### Transverse speed of sound screening of crystals of space group Pmmm that contain copper

Among 10 crystals of space group Pmmm that contain copper, we look for one whose transverse speed of sound equals 2.783 km/s within 0.040 km/s. VASP calculates the transverse speed of sound at the PBEsol level for one candidate at a time. Below, the table shows the mean atomic mass already available for all candidates.

```
candidate,mean atomic mass (u)
Nb2AlCu,69.1
AlNiCu,49.7
TiNbCu2,67.0
AlNiCuIr,85.4
AlCoCu,49.8
AlCuAgPt,98.4
CuAuPd4Sn2,115.5
CoNiCu2,61.2
TiCu2Mo,67.7
AlCuIr,94.2
```

Among crystals of space group Pmmm that contain copper, those with a higher mean atomic mass mostly have a lower transverse speed of sound, according to earlier results. We use this to choose the next candidate.

Starting with CuAuPd4Sn2, we obtain 1.744 km/s.

Too low. The next choice is TiNbCu2, with a lower mean atomic mass of 67.0 u, and it returns 2.588 km/s.

The linear estimate from the last two results points to a mean atomic mass near 55.8 u. We take CoNiCu2 (61.2 u), the nearest of those left, and get 2.763 km/s.

This crystal meets the target of 2.783 km/s, so the search ends after three runs.